This section searches for the biaxial strain in the (111) plane that gives CaO (rock salt) a density of 3.38 g/cm³, with a tolerance of 0.01 g/cm³. All runs use PBEsol, as implemented in VASP. Calculations are available only at -1.6, -0.8, 0, +0.8 and +1.6 %.

The search begins at 0 %, with a result of 3.42 g/cm³.

It is known that stretching a crystal usually lowers its density. With the value so far too high, the search moves to +1.6 %, which yields 3.34 g/cm³.

A linear estimate from the last two runs places the target near +0.80 %. The closest setting that can be run is +0.8 %, and it gives 3.38 g/cm³.

The target value 3.38 g/cm³ is reached within the tolerance, which ends the search.

The table below lists all runs described above, in the order in which they were performed.

| strain (%) | density (g/cm³) |
|---|---|
| 0 | 3.42 |
| 1.6 | 3.34 |
| 0.8 | 3.38 |